Searching among crystals that contain selenium for a given minimum direct gap

I wanted to find out which of 11 crystals that contain selenium had a minimum direct gap of 0.41 eV, within 0.07 eV. The candidates were calculated one at a time with LDA in Quantum ESPRESSO. Before these calculations, all structures had been relaxed with PBE.

The following table lists the candidates with their mean atomic mass, which did not need to be calculated.

```
candidate             mean atomic mass (u)
MgCdSe2 (P3m1)                        73.7
Zn2Cd2Te3Se (R3m)                    102.2
CdPbSe2 (P3m1)                       119.4
Zn4TeSe3 (P-43m)                      78.3
PbSe (rock salt)                     143.1
Zn2SeS (P3m1)                         60.4
Na8SeS3 (Pm-3m)                       29.9
Ag4SeS (Amm2)                         90.4
NaLi2TiCuSe4 (P-42m)                  51.6
HgPb3Se4 (R-3m)                      142.3
Zn3Be3Se2S4 (Cm)                      42.4
```

The choice was guided by earlier results for crystals that contain selenium, in which a higher mean atomic mass was mostly found together with a smaller minimum direct gap.

1. The first calculation was for Zn3Be3Se2S4, and the result was 2.61 eV.
2. This was too high, so a crystal with a higher mean atomic mass was chosen next: PbSe, whose mean atomic mass was 143.1 u. It gave 0.31 eV.
3. The last two results, joined by a straight line, pointed to a mean atomic mass of about 138.7 u. The next candidate was therefore HgPb3Se4, with 142.3 u, and it gave 0.40 eV.

This matched the target of 0.41 eV, and the search was stopped.